Which of 11 crystals of space group Amm2 has a minimum direct gap of 0.701 eV, to within 0.090 eV? To answer this, the minimum direct gap is calculated candidate by candidate with LDA, using Quantum ESPRESSO 7.5. Earlier calculations provide the mean nearest-neighbour distance for every candidate, and these values are collected in the table below.

| candidate | mean nearest-neighbour distance (Å) |
|---|---|
| ZrTiPb2O6 | 2.03 |
| BaSrZr2O6 | 2.18 |
| Sr2HfTiO6 | 2.05 |
| Ga3InAs2P2 | 2.39 |
| Sr2LaNbO6 | 2.07 |
| Al4SbAs3 | 2.47 |
| In4AsP3 | 2.53 |
| BaTiO3 | 2.07 |
| Ga4AsP3 | 2.34 |
| MgZrO3 | 1.94 |
| KNbO3 | 2.08 |

Since earlier results for crystals of space group Amm2 show a smaller minimum direct gap mostly accompanying a larger mean nearest-neighbour distance, this relation serves as a guide in the search.

The calculation for Sr2HfTiO6, the first candidate, yields 2.854 eV. Since the result lies above the target, we turn to a crystal with a larger mean nearest-neighbour distance, namely Al4SbAs3 at 2.47 Å. It gives 0.720 eV. With this value inside the tolerance, the crystal sought has been found, and the search ends after two runs.